Question: which of the 8 crystals that contain sulfur has a band gap of 1.33 eV, within 0.08 eV? I calculate the band gap with PBEsol+U in SIESTA 5.4.2, one candidate at a time. Earlier calculations give the following volume per atom for the candidates:

| candidate | structure | volume per atom (Å³) |
|---|---|---|
| BaTiSO2 | P4/mmm | 16.1 |
| Zr2HfTiS8 | I-42m | 19.9 |
| BaSrCu2S2F2 | P4mm | 17.6 |
| CuInS2 | P6_3/mmc | 22.6 |
| CoSO4 | Cmcm | 11.0 |
| CaCo2S4 | spinel | 18.3 |
| Zr2HfTiS8 | P-4m2 | 19.5 |
| MgSO4 | Cmcm | 11.1 |

Among crystals that contain sulfur, a larger volume per atom has mostly gone with a smaller band gap in earlier results, so I let the volume per atom guide my choice.

First candidate: CuInS2. Its band gap comes out as 1.13 eV. Below target, so I go to Zr2HfTiS8 (I-42m), with a smaller volume per atom of 19.9 Å³, and get 0.69 eV. For Zr2HfTiS8 (I-42m) the value went the wrong way despite its volume per atom, so the rule of thumb does not hold every time. The search continues. Since the value is too low, I pick CaCo2S4, whose volume per atom is smaller at 18.3 Å³. Result: 1.34 eV. Done. CaCo2S4 reaches 1.34 eV, close enough to 1.33 eV, after three runs.